A wanted lattice parameter c for K2ZrMoO6 (P4/mmm), reached by changing the pressure

At which pressure does the lattice parameter c of K2ZrMoO6 (P4/mmm) come to 8.01 Å? The tolerance is 0.01 Å. Runs are done with PBEsol in SIESTA 5.4.2. The available settings are 0, 2, 4, 6 and 8 GPa. No others can be run.

The search starts at 0 GPa, which gives 8.12 Å. The value so far is too high. It is known that pressure usually shortens the lattice parameters. So the next setting is 4 GPa. It gives 8.04 Å. A straight line through the last two runs reaches the target at about 5.5 GPa. The nearest available setting is 6 GPa. It gives 8.01 Å. Target met: 6 GPa gives 8.01 Å. Runs made: three runs.